Which of 9 crystals of three elements has a band gap of 2.07 eV, to within 0.08 eV? We calculate the band gap with optB88-vdW in SIESTA 5.4.2, one candidate at a time. For reference, the table below lists the mean nearest-neighbour distance of every candidate, taken from earlier calculations.

```
candidate  structure  mean nearest-neighbour distance (Å)
Ni2Pd4Ge3       Amm2                                 2.47
Y4PTe3         Pm-3m                                 3.03
AuTeI         P2_1/c                                 2.76
Sc4AlN5         I4/m                                 2.18
Ba2RuH6        Fm-3m                                 2.00
InCu7O4         C2/m                                 1.92
NbSbCl           R3m                                 2.70
W3Se4O5         Amm2                                 2.04
AlBN2          P-6m2                                 1.67
```

For crystals of three elements, previous results suggest that the band gap is mostly smaller where the mean nearest-neighbour distance is larger. The choice is guided by this.

We calculate NbSbCl first and obtain 0.00 eV. Since this falls short, we choose a candidate with a smaller mean nearest-neighbour distance, namely InCu7O4 (1.92 Å). Its result is 0.63 eV. The result lies below the target. We therefore move to AlBN2, with a smaller mean nearest-neighbour distance of 1.67 Å, and obtain 2.95 eV. There is no match, then. According to both the search rule and the results in hand, the crystal we want ought to have a mean nearest-neighbour distance somewhere between 1.67 Å and 1.92 Å. None of the untried candidates lies between those values. Of everything computed, AlBN2 came closest, at 2.95 eV.